**Finding the biaxial strain in the (010) plane that gives Ta2PdSe4S2 (C2/m) a chosen mean nearest-neighbour distance**

The question here is at which biaxial strain in the (010) plane the mean nearest-neighbour distance of Ta2PdSe4S2 (C2/m) reaches 2.475 Å, to within 0.001 Å. We answer it with PBE+D3(BJ) calculations in VASP. Keep in mind that the search is limited to the settings -1, 0, +1 and +2 %, because runs can only be carried out at these.

We begin at 0 % and obtain 2.466 Å.

The result so far is too low. Since stretching a crystal usually moves its atoms apart, the next setting should lie on the side that corrects this, so we ran +1 %, which gave 2.471 Å.

The last two runs define a straight line, and it meets the target at about +1.8 %. Since +2 % is the nearest setting we can use, we run there and find 2.476 Å.

The value is within the tolerance, which completes the search after three runs.

For reference, all of these runs are collected in the following table, in the order they were carried out.

| strain (%) | mean nearest-neighbour distance (Å) |
|---|---|
| 0 | 2.466 |
| 1 | 2.471 |
| 2 | 2.476 |